## Picking one of the crystals that contain hafnium by its maximum zone-centre phonon frequency without LO shift

Among 11 crystals that contain hafnium, which one reaches a maximum zone-centre phonon frequency without LO shift of 164 cm⁻¹, within 30 cm⁻¹? We calculate the maximum zone-centre phonon frequency without LO shift with PBEsol in VASP 6.6.1, candidate by candidate.

Earlier calculations give the mean nearest-neighbour distance of each candidate. The table lists these values.

| candidate | structure | mean nearest-neighbour distance (Å) |
|---|---|---|
| Hf3C2N | C2/m | 2.274 |
| HfTiSO | P3m1 | 2.317 |
| HfTiPC | P4/mmm | 2.341 |
| Zr2HfTiSe8 | I-42m | 2.560 |
| LuZrHf2 | Pmm2 | 3.131 |
| Hf3Sn | Fm-3m | 2.997 |
| BaHf2SnO6 | P4/mmm | 2.226 |
| HfGeO4 | P4/nbm | 1.857 |
| Zr2HfNbN4 | P-6m2 | 2.230 |
| Hf3TaC4 | P4/mmm | 2.253 |
| Mg2ZrHfO6 | P4/mmm | 2.187 |

Earlier results on crystals that contain hafnium help here. Where the mean nearest-neighbour distance is larger, the maximum zone-centre phonon frequency without LO shift is mostly lower. The next candidate is chosen on this basis.

The first candidate is Hf3TaC4. Its maximum zone-centre phonon frequency without LO shift comes out as 668 cm⁻¹.

The result is too high. LuZrHf2 has a larger mean nearest-neighbour distance, namely 3.131 Å. It comes out at 155 cm⁻¹.

This is the crystal we wanted. No further candidates are needed.